## Finding a crystal with a given density among crystals that contain tellurium

We searched 12 crystals that contain tellurium for one with a density of 6.975 g/cm³, within 0.090 g/cm³. Each candidate was calculated in turn with PBE in VASP.

Below, the candidates are listed with their known mean atomic mass.

| candidate | structure | mean atomic mass (u) |
|---|---|---|
| Cd3HgTe2Se2 | P3m1 | 118.87 |
| BaCoSnTe4 | I-4 | 117.91 |
| Cd6TeSe2S3 | P3m1 | 88.02 |
| Be3Cd4Te6Se | R3m | 94.37 |
| Cd2SnTeSe2 | P3m1 | 104.85 |
| Rb2NiTe2 | Immm | 96.97 |
| NbAu3Te2S2 | Cmm2 | 125.39 |
| Mn2TeS | R-3m | 67.38 |
| GeTe2O6 | P2_1/c | 47.09 |
| K6CdTe4 | P6_3mc | 77.95 |
| LuGa3Te4 | I422 | 111.82 |
| SrZnTeO | Cmcm | 74.15 |

For crystals that contain tellurium, earlier results show that the density is mostly higher where the mean atomic mass is higher. The search made use of this.

GeTe2O6 was calculated first. It gives 4.939 g/cm³.

The value is too low. The next candidate, Cd6TeSe2S3, has a higher mean atomic mass of 88.02 u and gives 5.054 g/cm³.

The result falls short of the target. NbAu3Te2S2, with its higher mean atomic mass of 125.39 u, gives 7.791 g/cm³.

A straight line through the last two results points to a mean atomic mass near 114.25 u. The nearest candidate left is LuGa3Te4 (111.82 u), and it gives 6.937 g/cm³.

This is the crystal that was sought.